Finding the biaxial strain in the (0001) plane that gives AlGaInP3 (P3m1) its desired density

At which biaxial strain in the (0001) plane does the density of AlGaInP3 (P3m1) reach 3.703 g/cm³, within 0.010 g/cm³? Calculations with r2SCAN in the unnamed plane-wave code are used to answer this question. Within this study, a crystal can be computed at -2, -1, 0, +1 and +2 % only.

At −2 %, the starting point, the calculation returns 3.925 g/cm³. It is well established that stretching a crystal usually lowers its density. As the current result was too high, the setting −1 % was the sensible next choice, and it returned 3.866 g/cm³. The two latest results, joined by a straight line, suggest about +1.8 %. At +2 %, the closest available value, the calculation gives 3.696 g/cm³. The value is acceptably close to 3.703 g/cm³, and no further runs are required.